To identify, among 11 films that contain antimony, a crystal with an ionisation energy of 4.803 eV to within 0.040 eV, PBE calculations in the unnamed plane-wave code are carried out for one candidate after another. The table below lists the mean nearest-neighbour distance of each candidate, taken from calculations carried out previously.

\begin{tabular}{lrrr}
\hline
candidate & crystal structure & film & mean nearest-neighbour distance (Å) \\
\hline
AlGa2In2Sb5(11-20) & R3m & 4.5 Å & 2.700 \\
Ga6Sb3AsP2(10-10) & P31m & 12.5 Å & 2.462 \\
Na6BiSb(11-20) & P-6m2 & 5.4 Å & 3.102 \\
Ge2Sb2Te5(010) & Cm & 6.1 Å & 2.767 \\
Al2Ga2InSb5(11-20) & R3m & 4.5 Å & 2.664 \\
Al2Ga2SbAs3(11-20) & R3m & 4.1 Å & 2.452 \\
GaIn2Sb2As(010) & Cm & 6.7 Å & 2.628 \\
Ga4SbAs2P(010) & Cm & 10.3 Å & 2.448 \\
Li2TaSbO6(11-20) & R-3 & 10.4 Å & 1.938 \\
In2SbAs(100) & P-4m2 & 20.4 Å & 2.748 \\
In2SbP(110) & – & 8 Å, Sb at the surface & 2.605 \\
\hline
\end{tabular}

Earlier results for films that contain antimony show that those with a larger mean nearest-neighbour distance mostly have a lower ionisation energy, and this guides the choice of candidate. The calculation for Al2Ga2SbAs3(11-20), the first candidate, yields 5.284 eV. To lower the result, a candidate with a larger mean nearest-neighbour distance is needed, and In2SbP(110) (2.605 Å) is calculated next, giving 4.274 eV. Joining the last two results by a straight line suggests a mean nearest-neighbour distance near 2.525 Å. Among those left, Ga6Sb3AsP2(10-10) (2.462 Å) is the nearest and gives 4.639 eV. With three runs completed, the search has to be left unresolved. Its guiding rule and the results to date would place the mean nearest-neighbour distance of the wanted crystal between 2.452 Å and 2.462 Å, a window that none of the candidates not yet tried occupies. The nearest approach was Ga6Sb3AsP2(10-10)'s 4.639 eV.